## A search of crystals of space group I-4m2 for a specified band gap

The task was to identify which of 12 crystals of space group I-4m2 has a band gap of 2.38 eV within 0.05 eV. The band gap was computed successively for individual candidates with WC in FLEUR. The crystal structures had previously been relaxed with PBEsol. The mean atomic mass of each candidate is already known and is listed below.

| candidate | mean atomic mass (u) |
|---|---|
| AlGa2Sb2P | 73.5 |
| Ga2InSbAs2 | 87.6 |
| InCoAgAu | 119.6 |
| Ga3AsP2 | 57.7 |
| AlGa2AsP2 | 50.5 |
| AlGa2N3 | 34.7 |
| AlGa2As3 | 65.2 |
| Ga3SbP2 | 65.5 |
| Al3SbP2 | 44.1 |
| In3SbP2 | 88.0 |
| In2BP3 | 55.6 |
| HfNiRuSi2 | 78.9 |

Earlier results for crystals of space group I-4m2 show that those with a higher mean atomic mass mostly have a smaller band gap. This trend was used to guide the choice among the candidates.

The search started with Ga3AsP2, whose band gap comes out as 1.23 eV. To raise the result, we selected a crystal with a lower mean atomic mass: AlGa2N3, at 34.7 u. Its calculation yields 2.39 eV. The result lies within the tolerance, and this crystal is therefore the one sought.